Among 11 crystals with the antifluorite structure, we searched for one with a minimum optical phonon frequency of 70.53 cm⁻¹, within 7.00 cm⁻¹, calculating the minimum optical phonon frequency with PET-OMat-S in UPET for one candidate at a time.

The table below gives the known mean atomic mass of each candidate.

| candidate | mean atomic mass (u) |
|---|---|
| Mg2Pb | 85.3 |
| Ag2Pb | 141.0 |
| Al2Pb | 87.1 |
| In2Ge | 100.8 |
| Hf2Ni | 138.6 |
| Ti2Co | 51.6 |
| Mg2Sn | 55.8 |
| Cd2Pb | 144.0 |
| Al2Ni | 37.6 |
| Mg2Si | 25.6 |
| Ca2C | 30.7 |

For crystals with the antifluorite structure, earlier results indicated that the minimum optical phonon frequency was mostly lower when the mean atomic mass was higher. The choice of candidates followed this trend.

The calculation for Mg2Si, the first candidate, yielded 256.94 cm⁻¹.

This result was too high, so a crystal with a higher mean atomic mass was taken next: Hf2Ni, with 138.6 u, gave 139.25 cm⁻¹.

As the result was too high, Cd2Pb followed, with a higher mean atomic mass of 144.0 u. It gave 55.93 cm⁻¹.

To raise the result, we selected Ag2Pb, whose mean atomic mass of 141.0 u was lower, and obtained 74.07 cm⁻¹.

This crystal was accordingly the one sought, and no further candidates were examined after four runs.